The question here is at which biaxial strain in the (100) plane the volume per atom of V5SiB2 (I4/mcm) reaches 11.22 Å³, to within 0.03 Å³. We answer it with r2SCAN calculations in VASP 6.6.1. The runs are restricted to -1.6, -0.8, 0, +0.8 and +1.6 %. No other settings can be used.

At -1.6 %, the first value obtained is 10.82 Å³. So far the result is too low, and we know that stretching a crystal usually gives it more volume. That points to 0 % as the next setting. It gives 11.09 Å³. The linear estimate based on the last two results is about +0.77 %, so the next run is at +0.8 %, the nearest available setting. It gives 11.23 Å³. That is within the tolerance, and the search is complete.